**Finding the biaxial strain in the (0001) plane at which Ag (hcp) attains a chosen c-axis product of resistivity and mean free path**

I sought the biaxial strain in the (0001) plane at which the c-axis product of resistivity and mean free path of Ag (hcp) reaches 8.86 ×10⁻¹⁶ Ω m² within 0.01 ×10⁻¹⁶ Ω m², using r2SCAN calculations in the unnamed code. Calculations can be carried out only at the following settings: -0.5, 0, +0.5 and +1 %.

The first run, at 0 %, gave 8.84 ×10⁻¹⁶ Ω m².
The result is too low, but one point cannot show the direction of change, so I added a run at +0.5 %. This gave 8.79 ×10⁻¹⁶ Ω m².
The last step moved the wrong way, so I next tried -0.5 %, on the other side, which gave 8.87 ×10⁻¹⁶ Ω m².
With this value inside the tolerance, I stopped the search after three runs in total.
If I interpolate between the runs, I obtain about -0.333 % as the setting giving exactly 8.86 ×10⁻¹⁶ Ω m².